Control of the band gap of SnS (Pnma) by biaxial strain in the (001) plane

We searched for the biaxial strain in the (001) plane at which the band gap of SnS (Pnma) equals 1.136 eV to within 0.020 eV. All runs used r2SCAN as implemented in the unnamed plane-wave code. Only the settings -3, -1.5, 0, +1.5 and +3 % can be computed.

The initial run at +1.5 % resulted in 1.287 eV. The value was too high, but one run cannot show the direction. We therefore ran a second calculation at -1.5 % and obtained 1.102 eV. The target lies between the results at -1.5 % and +1.5 %, so the next run was at 0 %, between them. It gave 1.180 eV. The search ends without a suitable setting. The neighbouring settings -1.5 % and 0 % bracket the target of 1.136 eV. Both results lie outside the tolerance. The nearer result is 1.102 eV, obtained at -1.5 %. Linear interpolation places the target at about -0.8 %.